Using MACE 0.3.16 with MACE-MPA-0, we search for the pressure that brings the volume per atom of LiZnF3 (Cmcm) to 9.67 Å³ within 0.09 Å³. No setting other than 0, 4, 8 and 16 GPa can be sampled.

The first run, at 16 GPa, gives 9.06 Å³. 4 GPa is chosen next because the value is too low and pressure lowers the volume per atom. This run gives 10.16 Å³. From a straight line through the last two runs, the target lies near 9.3 GPa. Running at the nearest setting, 8 GPa, yields 9.70 Å³. This value falls inside the tolerance, which concludes the search.